Pressure and the volume per atom of WMoTe4 (Cm)

At which pressure does WMoTe4 (Cm) reach a volume per atom of 23.97 Å³, to within 0.08 Å³? This is settled by LDA calculations run in SIESTA 5.4.2. We can run at 0, 1, 2, 3 and 4 GPa, with nothing in between.

The search starts at 0 GPa, which gives 24.50 Å³.

Result too high at this point. It is known that pressure lowers the volume per atom. Following that, 1 GPa was tried and gave 24.00 Å³.

This meets the tolerance. Search finished.